## Finding the biaxial strain in the (001) plane that gives Ca2ZnO3 (Immm) the mean nearest-neighbour distance we want

The question here is simple: which biaxial strain in the (001) plane gives Ca2ZnO3 (Immm) a mean nearest-neighbour distance of 2.2831 Å, to within 0.0020 Å? We answer it step by step with PBE calculations in VASP. Runs are possible at 0, +1.2, +2.4 and +3.6 %, and at no other settings in between or beyond these.

Our first calculation is at 0 %. The result is 2.2699 Å. With the value currently too low, we can use the fact that stretching a crystal usually moves its atoms apart. This points us to +1.2 %, which gives 2.2778 Å. The last two runs define a straight line, which crosses the target near +2.0 %. The closest setting on offer is +2.4 %. It gives 2.2868 Å. So no available setting is close enough. The target of 2.2831 Å lies between the results of the neighbouring settings +1.2 % and +2.4 %, both outside the tolerance. We report +2.4 % as the closest, with 2.2868 Å, and note that a straight line between the two results reaches the target at about +1.9 %.